The task was to find the strain along [1-100] under uniaxial stress at which the volume per atom of WMoSe2S2 (P-6m2) reached 19.22 Å³, within 0.01 Å³. This was determined with r2SCAN+D3(BJ) calculations in GPAW 26.7.0. Only the settings -0.5, 0, +0.5 and +1 % were available for runs.

At 0 %, the initial run yielded 19.11 Å³. Because stretching a crystal usually gives it more volume, and because the value so far was too low, the search continued with +0.5 %. This run gave 19.16 Å³. A straight line through the last two runs reached the target at about +1.10 %. The nearest available setting was +1 %, which gave 19.22 Å³. That value lay within the tolerance, and the search was closed.